The search looks among 12 crystals that contain chromium for one with a transverse speed of sound of 2.571 km/s, within 0.080 km/s. Candidates are calculated one by one with MACE-MPA-0 in MACE. For each candidate, the mean atomic mass is known in advance:

| candidate | mean atomic mass (u) |
|---|---|
| Cr3Fe3Sn2 (P-6m2) | 70.12 |
| Ti2CrN3 (C2/c) | 31.63 |
| Ti2Cr2AlN3 (P6_3mc) | 33.59 |
| HfCr3N4 (Pm-3m) | 48.81 |
| CrCoRuSi (F-43m) | 60.02 |
| CrFeB8 (P2/m) | 19.43 |
| ZrTiCrN3 (P3m1) | 38.85 |
| CrFeRh2 (Pmmm) | 78.42 |
| HfTi2CrN4 (Pmmm) | 47.78 |
| HfCr2N3 (I4/mmm) | 54.08 |
| NbCrSiC (R3m) | 46.25 |
| CrMoN2 (Pmm2) | 43.99 |

For crystals that contain chromium, earlier results link the mean atomic mass to the transverse speed of sound: where the mean atomic mass is higher, the transverse speed of sound is mostly lower. The choice of candidates follows this.

The first candidate is NbCrSiC, with a transverse speed of sound of 3.362 km/s. The result exceeds the target. CrCoRuSi, whose mean atomic mass is higher at 60.02 u, follows and gives 2.713 km/s. Since the value is above the target, Cr3Fe3Sn2 is chosen for its higher mean atomic mass of 70.12 u. Its result is 2.526 km/s. This is the crystal sought. The search took three runs.